**Search for the biaxial strain in the (100) plane that gives Zn4CdSe5 (I-4m2) the wanted volume per atom**

The aim is to find the biaxial strain in the (100) plane at which Zn4CdSe5 (I-4m2) has a volume per atom of 22.8 Å³ (within 0.1 Å³), using Stillinger-Weber calculations carried out with LAMMPS 22 Jul 2025. At -3, -2, -1 and 0 %, and at no other setting, runs could be performed.

The search begins at 0 %, where the result is 23.7 Å³. Given that stretching a crystal usually gives it more volume, and that the value so far is too high, the next setting is −2 %. It gives 23.1 Å³.

A straight line through the last two runs reaches the target at about −3.0 %. The nearest available setting is −3 %, which gives 22.8 Å³. Since this is within the tolerance, no further runs are needed, and the search is complete after three runs.